Among 9 crystals of space group Cmmm, a crystal is sought whose maximum zone-centre phonon frequency without LO shift is 859.2 cm⁻¹, within 20.0 cm⁻¹. Each candidate is calculated in turn with PBE, using GPAW 26.7.0. The table below lists the mean nearest-neighbour distance for each candidate, taken from earlier calculations.

```
candidate  mean nearest-neighbour distance (Å)
WMoSi2Ge2                               2.6453
HfMo                                    2.7971
SiGeO4                                  1.8292
ZrSnO4                                  2.0951
HfSiO4                                  1.8694
TiMo                                    2.6760
TaCr                                    2.6191
TiWO4                                   1.9908
NbMo                                    2.7769
```

For crystals of space group Cmmm, previous results indicate that the maximum zone-centre phonon frequency without LO shift is mostly lower where the mean nearest-neighbour distance is larger. Candidates are chosen accordingly. The search begins with TiMo. Its maximum zone-centre phonon frequency without LO shift is calculated as 229.5 cm⁻¹. As the value is below the target, HfSiO4 is tried next, having a smaller mean nearest-neighbour distance (1.8694 Å). It yields 831.5 cm⁻¹. A straight line through the last two results puts the target at a mean nearest-neighbour distance of about 1.8323 Å. Of the candidates left, SiGeO4 comes nearest (1.8292 Å), and it gives 862.2 cm⁻¹. This crystal fulfils the requirement. No further candidates are examined.